### Selecting from crystals of two elements by band gap

We calculate the band gap of 13 crystals of two elements one after another, with evGW0@r2SCAN in VASP 6.6.1, until one lands within 0.4 eV of 3.7 eV. A prior relaxation with HSE06+D3 supplies the structures used here.

The following list shows the mean atomic mass, known for all candidates.

```
candidate         mean atomic mass (u)
Sb2Se3 (Pnma)                    96.09
CF4 (C2/c)                       17.60
CO2 (P4_2/mnm)                   14.67
ZrS2 (CdI2 type)                 51.78
GeBr3 (R-3)                      78.09
GeCl3 (R-3)                      44.75
MoS2 (P6_3/mmc)                  53.36
SnI3 (R-3)                      124.85
SiI3 (R-3)                      102.20
SnS2 (P6_3mc)                    60.94
SO2 (Aea2)                       21.35
MoSe2 (P6_3/mmc)                 84.63
HgCl2 (Pnma)                     90.50
```

For crystals of two elements, earlier results link a higher mean atomic mass to a smaller band gap in most cases. The search uses this to pick candidates.

The first calculation treats GeBr3 and yields 5.7 eV.

Since the value is too high, we choose HgCl2, whose mean atomic mass is higher at 90.50 u. Its result is 5.8 eV.

The rule of thumb fails for HgCl2, whose result lies further from the target. Other factors than the mean atomic mass matter too. Since the value is too high, we choose SiI3, whose mean atomic mass is higher at 102.20 u. Its result is 5.4 eV.

The value is too high. Next comes SnI3, with a higher mean atomic mass of 124.85 u, and it gives 3.9 eV.

The value falls within the tolerance, which makes this the crystal the search looks for.